Question: which of 12 crystals of space group Pmmm has a volume per atom of 16.59 Å³, within 0.40 Å³? The volume per atom is calculated with PBE in SIESTA 5.4.2, one candidate at a time.

The mean atomic mass of each candidate is already known:

```
candidate   mean atomic mass (u)
MnFeNiPt                   91.14
Hf2TiTaSi4                 87.27
Al7Co4Pt                   51.64
AlInBi2                   139.94
LiLaSnP2                   65.30
Ta2AlCu                   113.11
Nb2WMoO8                   49.47
Ti2TaAl3                   59.60
CoNiPdRu                   81.28
TaNbW2                    160.38
Sc3AlN4                    27.23
Hf2TaVSi4                  87.65
```

The selection uses a trend seen in earlier results for crystals of space group Pmmm: a higher mean atomic mass mostly comes with a larger volume per atom.

Al7Co4Pt is taken first. Result: 15.20 Å³. Too low. Moving to a higher mean atomic mass, LiLaSnP2 (65.30 u) is calculated next and gives 21.68 Å³. A straight line through the last two results puts the target at a mean atomic mass of about 54.57 u. Of the remaining candidates, Ti2TaAl3 comes nearest (59.60 u). It gives 16.50 Å³. This is within the tolerance of the target, so this crystal is the one sought.